The aim was to identify the pressure at which NbAlRu2 (Heusler) has a minimum optical phonon frequency of 223.00 cm⁻¹, within 1.00 cm⁻¹. To this end, PET-OMAD-S calculations were carried out with UPET 0.3.1. Only the settings 0, 3, 6, 9 and 12 GPa could be sampled in the calculations.

At 3 GPa, a value of 211.11 cm⁻¹ was obtained. As the result fell short of the target and one run does not indicate the direction, a second calculation was performed at 6 GPa, yielding 217.30 cm⁻¹.

A straight line through the last two runs reaches the target at about 8.8 GPa. The nearest available setting, 9 GPa, gave 223.25 cm⁻¹. Agreement within the tolerance was thereby reached after three runs, and the search was ended.

A complete list of the runs, given in the order of execution, is provided in the table below.

```
pressure (GPa)  min. optical phonon at Γ (cm⁻¹)
3                                        211.11
6                                        217.30
9                                        223.25
```